Calculations with r2SCAN in GPAW 26.7.0 determine which biaxial strain in the (0001) plane brings the mean nearest-neighbour distance of Si3Ge (P3m1) to 2.3297 Å, within 0.0020 Å. Runs are possible only at the following settings: -3, -2, -1 and 0 %.

A first calculation at −1 % gives 2.3609 Å.

−2 % is chosen next because the value so far is too high and stretching a crystal usually moves its atoms apart. It gives 2.3460 Å.

The last two runs define a straight line that meets the target at about −3.1 %. At −3 %, the nearest setting available, the result is 2.3308 Å.

With this result inside the tolerance of the target, the search is complete.